Identification of a crystal with a specified band gap among crystals that contain sulfur

This search concerns 10 crystals that contain sulfur, of which one with a band gap within 0.08 eV of 0.56 eV is to be found. Each candidate is evaluated separately in GPAW 26.7.0 with rSCAN.

The following values of formation energy were taken from earlier calculations on the candidates.

| candidate | structure | formation energy (eV/atom) |
|---|---|---|
| Ag2GeS3 | Cmc2_1 | -0.311 |
| Be2SeS | P-4m2 | -1.091 |
| LiGaS2 | I-42d | -1.207 |
| Al2CS | P3m1 | -0.631 |
| CuBSeS | I2_12_12_1 | -0.313 |
| Ga2SeS | Pmn2_1 | -0.665 |
| Cu3SbS4 | I-43m | 0.231 |
| ZnHgS2 | P3m1 | -0.595 |
| MgZn2S3 | P3m1 | -1.214 |
| Li2GeS3 | Cmc2_1 | -1.045 |

Among crystals that contain sulfur, a higher formation energy has mostly been found together with a smaller band gap in earlier results, and the search is guided accordingly. Be2SeS was calculated first and yielded 2.96 eV. To bring the value down, the search moved to a higher formation energy: Cu3SbS4, with 0.231 eV/atom, gave 0.54 eV. The value falls within the tolerance, so the search was stopped at this crystal.